## A target electron affinity among films that contain phosphorus

We search 14 films that contain phosphorus for an electron affinity of 4.29 eV. The tolerance is 0.05 eV. Candidates are calculated one at a time with r2SCAN in VASP. Previous calculations already give one property for each candidate. That property is the band gap. The table shows it.

```
candidate           crystal structure    film  band gap (eV)
CdP2(010)                      Pna2_1  11.0 Å            1.1
AlGa4P5(100)                     Imm2   5.8 Å            0.7
AlInAsP(100)                   Pmn2_1   8.2 Å            1.7
In3AsPN(010)                       Cm   6.1 Å            1.0
AlInP2(11-20)                     R3m   9.9 Å            1.4
Al3Ga3Sb2As3P(010)                 Cm  12.3 Å            1.1
BP(10-10)                    wurtzite  11.0 Å            0.7
Al2AsP(110)                    Pmn2_1  10.2 Å            2.0
In6SbAs2P3(10-10)                P31m  13.0 Å            1.2
B2PN(11-20)                       R3m   5.8 Å            1.5
AlBPN(11-20)                     P3m1   4.7 Å            1.8
Al3AsP2(010)                     Imm2   5.9 Å            0.5
Al2SbP(11-20)                     R3m   8.3 Å            1.2
B3AsP2(11-20)                    P3m1   9.8 Å            0.7
```

We know something from earlier results. In films that contain phosphorus, the electron affinity is mostly smaller when the band gap is larger. The search uses this.

We start with B2PN(11-20). The result is 4.08 eV. Too low. The next choice is Al2SbP(11-20), whose band gap is smaller, at 1.2 eV. Its result is 4.14 eV. The last result is too low. So the next candidate has a smaller band gap: CdP2(010), at 1.1 eV. It gives 3.84 eV. CdP2(010) did not behave as the rule of thumb predicts. Its result is further from the target. The band gap is only part of the picture. We are below the target. We pick a crystal with a smaller band gap. That is AlGa4P5(100), with 0.7 eV, and it gives 4.99 eV. Drawing a straight line through the last two results gives about 0.9 eV for the band gap. Of those left, In3AsPN(010) (1.0 eV) is nearest: 4.29 eV. The target was 4.29 eV. This crystal meets it, so the search stops here.